This memo records a search among 11 crystals of space group P3m1 that contain selenium for an elastic constant C11 of 59.98 GPa within 3.00 GPa, calculating one candidate at a time with PET-OMat-S in UPET 0.3.1. Known volumes per atom of the candidates, from earlier calculations, are as follows.

```
candidate    volume per atom (Å³)
RbNaNbSe2                   28.59
CsNaNbSe2                   29.55
Zn6Te2Se3S                  24.98
Zn5HgTe4Se2                 28.75
MgPb2Se2S                   25.83
Pb8Te3Se4S                  39.35
Mg4TeSeS2                   26.59
Zn4Be4SeS7                  17.72
MgCd2Se2S                   21.82
Zn5HgSe2S4                  22.37
KNaNbSe2                    27.38
```

The choice of candidate follows a trend seen in earlier results for crystals of space group P3m1 that contain selenium. There, a larger volume per atom mostly comes with a lower elastic constant C11.

CsNaNbSe2 is calculated first. Its elastic constant C11 is 42.28 GPa. Since the value falls short of the target, MgPb2Se2S is chosen next for its smaller volume per atom of 25.83 Å³. Result: 75.93 GPa. A straight line through the last two results places the target at a volume per atom of about 27.59 Å³. Of the remaining candidates, KNaNbSe2 is nearest, at 27.38 Å³, and gives 47.15 GPa. From a straight line through the two latest results, the target corresponds to a volume per atom of about 26.69 Å³. The next candidate is Mg4TeSeS2, at 26.59 Å³, with a result of 67.13 GPa. After four runs, the search ends with no crystal found. On the evidence and the guiding rule, the required volume per atom lies between 26.59 Å³ and 27.38 Å³, and no remaining candidate has a volume per atom in that range. The nearest value obtained was that of Mg4TeSeS2, 67.13 GPa.